One of 12 crystals that contain boron is to be identified whose density comes to 6.37 g/cm³, within 0.30 g/cm³. The candidates are calculated in turn with PET-MAD-S 1.6 in UPET. Known values of the mean atomic mass for the candidates are as follows.

```
candidate         mean atomic mass (u)
AlB2Sb3P6 (P31m)                    50
ScAl2BN4 (P3m1)                     21
YInB2N4 (Pmmm)                      35
In5BN6 (P31m)                       56
YGa2B3N6 (P3m1)                     29
BP (wurtzite)                       21
TaNbB2 (Amm2)                       74
AlB5N6 (Cm)                         14
LaIr3B2 (P6/mmm)                   123
Al5BP2N4 (P3m1)                     22
LaB2 (P6/mmm)                       54
B4P3N (P-43m)                       19
```

Within crystals that contain boron, those with a higher mean atomic mass have in earlier results mostly shown a higher density. The next candidate is chosen with this in mind.

The first calculation, for AlB2Sb3P6, yields a density of 4.08 g/cm³. Too low a result calls for a higher mean atomic mass. The candidate TaNbB2, at 74 u, gives 10.81 g/cm³. By a linear estimate, the target corresponds to a mean atomic mass of about 58 u. The candidate nearest to this, In5BN6 at 56 u, yields 6.91 g/cm³. Joining the two most recent results by a straight line indicates a mean atomic mass of about 54 u. Among those left, LaB2 (54 u) lies nearest and gives 6.50 g/cm³. The crystal sought has thereby been found, after four runs in total.